## Selecting a crystal by maximum zone-centre phonon frequency without LO shift from crystals that contain sodium

The task is to find, among 14 crystals that contain sodium, one with a maximum zone-centre phonon frequency without LO shift of 869 cm⁻¹ within 30 cm⁻¹. Candidates are calculated one by one with PBE in the unnamed code.

From earlier calculations, the candidates have the following values of mean nearest-neighbour distance:

| candidate | structure | mean nearest-neighbour distance (Å) |
|---|---|---|
| NaSrLaTeO6 | F-43m | 2.1399 |
| Na2Hg | I4/mcm | 3.2230 |
| K2NaGaAs2 | Ibam | 2.8963 |
| NaZrS2 | R3m | 2.6762 |
| Na2Au2GePb | Cm | 2.8122 |
| NaLuTi2O6 | Amm2 | 1.9608 |
| Na3WMo2O6 | C2/m | 2.1708 |
| Na2CoSnO4 | C2/m | 2.1878 |
| Na2TiMoO6 | P4/mmm | 2.0473 |
| NaTa3Zn2O10 | P4/mmm | 2.0549 |
| Na2TaNbO6 | P4/m | 2.1040 |
| NaZr2BiO6 | Amm2 | 2.0906 |
| Cs2NaPb3I9 | P-3m1 | 3.4002 |
| Na3SI | R3m | 2.8771 |

The search is guided by a trend seen in earlier results for crystals that contain sodium: where the mean nearest-neighbour distance is larger, the maximum zone-centre phonon frequency without LO shift is mostly lower.

First comes Cs2NaPb3I9. Its maximum zone-centre phonon frequency without LO shift is 120 cm⁻¹.

The result is too low. A crystal with a smaller mean nearest-neighbour distance follows, Na2TaNbO6 at 2.1040 Å, and gives 865 cm⁻¹.

Its result meets the target of 869 cm⁻¹ within the tolerance, and the search among the crystals ends.